Target minimum direct gap for Si2Ge2Sn (R3m): search over pressure

For Si2Ge2Sn (R3m), the pressure giving a minimum direct gap of 0.32 eV within 0.01 eV is located by calculations with r2SCAN in the unnamed code. Calculations are available only at the following settings: 0, 1, 2 and 4 GPa.

Starting at 1 GPa, the calculation returns 0.21 eV.

The result falls short of the target. To establish the direction, a second run is made at 4 GPa. It gives 0.32 eV.

This is within the tolerance, and the search was stopped after two runs.